# Screening crystals that contain nitrogen for a given minimum direct gap

Among 13 crystals that contain nitrogen, a crystal with a minimum direct gap of 2.252 eV is sought, with a tolerance of 0.100 eV. Each candidate is calculated in turn, using r2SCAN in VASP. The crystal structures had been relaxed with PBEsol before these calculations.

For all candidates, the mean atomic mass is known in advance. It is listed in the following table.

```
candidate,mean atomic mass (u)
Sc4AlInN6 (C2/m),34
Al2GaB2N5 (Cm),22
InBN2 (R3m),38
NaH2N (I-4),10
Al2GaInN4 (P2/m),37
ScAlGa2N4 (P-42m),33
YAlIn2N4 (I4/mmm),50
YScGaN3 (P3m1),41
Sc5GaN6 (P-6m2),32
Sc3BN4 (Pm),25
YInN2 (P3m1),58
BN (zinc blende),12
Sc4Al3N7 (Cm),26
```

Earlier results for crystals that contain nitrogen show that those with a higher mean atomic mass mostly have a smaller minimum direct gap. This guides the choice of candidates.

The first calculation is for ScAlGa2N4. It yields a minimum direct gap of 3.405 eV. Since the result lies above the target, a crystal with a higher mean atomic mass is taken next: YScGaN3, at 41 u, which gives 2.227 eV. The result meets the target of 2.252 eV within the tolerance. This crystal is the one sought, and the search ends after two runs.